A search of crystals of three elements for a specified maximum zone-centre phonon frequency without LO shift

Using LDA in CP2K, we compute the maximum zone-centre phonon frequency without LO shift of 15 crystals of three elements one by one until a candidate reaches 140.40 cm⁻¹ within 20.00 cm⁻¹.

We list the known mean atomic mass of the candidates below.

| candidate | structure | mean atomic mass (u) |
|---|---|---|
| BiSbSe3 | Cm | 114 |
| Cd2AsI | P3m1 | 107 |
| PbTiO3 | P4mm | 61 |
| In2PBr | R3m | 85 |
| Si6GeSn5 | Cm | 70 |
| LaAlGa | P-6m2 | 79 |
| Ga2GeTe4 | I-4m2 | 103 |
| BAsO4 | I-4 | 25 |
| ZnHg3Se4 | Amm2 | 123 |
| HgPbI4 | R-3m | 153 |
| La2I3Br3 | Amm2 | 112 |
| Ga3AlN4 | P-4m2 | 37 |
| ZnSnAs2 | I-42d | 83 |
| Ge3SnTe4 | C2/m | 106 |
| TiNiGe | half-Heusler | 60 |

The choice of candidates follows a trend seen in earlier results for crystals of three elements. In these, a higher mean atomic mass usually comes with a lower maximum zone-centre phonon frequency without LO shift.

We start with TiNiGe and obtain a maximum zone-centre phonon frequency without LO shift of 293.74 cm⁻¹.

Since the result is too high, the next candidate has a higher mean atomic mass. ZnSnAs2 (83 u) gives 251.63 cm⁻¹.

A straight line through the last two results puts the target at a mean atomic mass of about 144 u. Of the remaining candidates, HgPbI4 comes closest (153 u) and gives 133.93 cm⁻¹.

This makes it the crystal sought, and the search stops here.